# Selecting a crystal by density among crystals of space group P-1

This search looks among 15 crystals of space group P-1 for a density of 1.718 g/cm³, within 0.100 g/cm³, calculating one candidate at a time with PBE+D3(BJ) in the unnamed plane-wave code. Below, the known mean atomic mass is given for each candidate.

```
candidate    mean atomic mass (u)
C                            12.0
AsPH8C4S2O                   14.2
F                            19.0
H2C2O                         8.4
S                            32.1
CdH4C4N2Cl2                  20.3
BH8C2N                        4.7
H5C3                          5.1
SnSe                         98.8
BN                           12.4
HgC4F6                       33.0
NaP2                         28.3
HgH4C4N2Cl2                  27.0
N                            14.0
Al                           27.0
```

Among crystals of space group P-1, a higher mean atomic mass has mostly gone with a higher density in earlier results. The search uses this as a guide.

The search begins with N, which gives 0.995 g/cm³. Since the result is too low, HgH4C4N2Cl2 is chosen for its higher mean atomic mass (27.0 u). It gives 3.369 g/cm³. From a linear estimate through the last two results, the target lies near a mean atomic mass of 18.0 u. The closest remaining candidate is F, at 19.0 u, giving 1.745 g/cm³. With the target of 1.718 g/cm³ met within the tolerance, this crystal is the one that was looked for.